To find the share of S replaced by Te at which the lattice parameter a of Zr2Hf2Se3S5 (single layer) comes to 7.66 Å (within 0.02 Å), I did a series of SevenNet-l3i5 calculations with SevenNet 0.13.0. The setup allows runs at 0, 20, 60, 80 and 100 %, but not at any other setting.

Starting at 20 %, the calculation gave 7.51 Å. It came out too low. To find out which way to go, I ran 80 % as well and got 7.73 Å.

The last two runs, joined by a straight line, point to roughly 61 %. I used 60 %, the closest available, and it gave 7.65 Å. That was close enough, so the search ended after three runs.